### Screening crystals that contain iridium by mean nearest-neighbour distance

The task: find one of 14 crystals that contain iridium whose mean nearest-neighbour distance is 2.593 Å, within 0.030 Å. We calculate candidates one by one with MACE-MPA-0 in MACE 0.3.16. We already know the mean atomic mass for each candidate:

```
candidate,mean atomic mass (u)
Cu2AgIr (I-4m2),106.80
CoIrSiGe (Pmn2_1),87.97
Ti2Pt3Ir3B2 (P4mm),127.93
AlIr (CsCl type),109.60
NbIr3 (P6_3/mmc),167.39
Pt2RhIrO8 (Immm),67.77
LiCuIr2O6 (R3),55.09
IrRu3 (P3m1),123.86
Co3Ir (Pmm2),92.25
NiPtIr2Si4 (Pm),93.82
Co2NiCu3Ir2 (P2),93.95
Ni2CuIr (Pmmm),93.29
Sr2LaIrO6 (R-3),60.24
CeIr3B (Pm-3m),145.52
```

The choice follows a trend from earlier results for crystals that contain iridium: a higher mean atomic mass mostly comes with a larger mean nearest-neighbour distance. NiPtIr2Si4 goes first. It gives 2.393 Å. The value falls short. We choose IrRu3, whose mean atomic mass of 123.86 u is higher. The calculation yields 2.659 Å. The linear estimate gives a mean atomic mass of about 116.41 u. Of the crystals left, AlIr lies nearest, at 109.60 u. We get 2.607 Å. AlIr gives 2.607 Å, which meets the target of 2.593 Å. We stop after three runs.